For NbMoCN (R3m), the question is which pressure gives a volume per atom of 10.38 Å³, to within 0.02 Å³. It is answered with MACE-MPA-0 calculations in MACE. Runs can be performed only at 0, 3, 6, 9 and 12 GPa.

A first run at 12 GPa yields 10.28 Å³.

So far the value is too low. It is known that pressure lowers the volume per atom. Accordingly, 9 GPa is tried next and gives 10.37 Å³. That meets the target of 10.38 Å³ within the tolerance, and the search stops after two runs.